## Density of YS (rock salt) as a function of pressure

Which pressure gives YS (rock salt) a density of 5.03 g/cm³, within 0.01 g/cm³? This is found by calculation, with PBEsol in GPAW. The choice is restricted to 0, 0.5, 1 and 2 GPa.

The search begins at 0 GPa, which gives 4.96 g/cm³. The value so far is too low. Since pressure raises the density, the next setting is 1 GPa, on the side this points to. It gives 5.00 g/cm³. On a linear estimate the target lies at about 1.75 GPa. The nearest setting that can be used is 2 GPa. It gives 5.05 g/cm³. No available setting reaches 5.03 g/cm³ within the tolerance. The target sits between the neighbouring settings 1 GPa and 2 GPa, and a straight line between their results meets it at about 1.60 GPa. The nearer of the two is 2 GPa, which gives 5.05 g/cm³.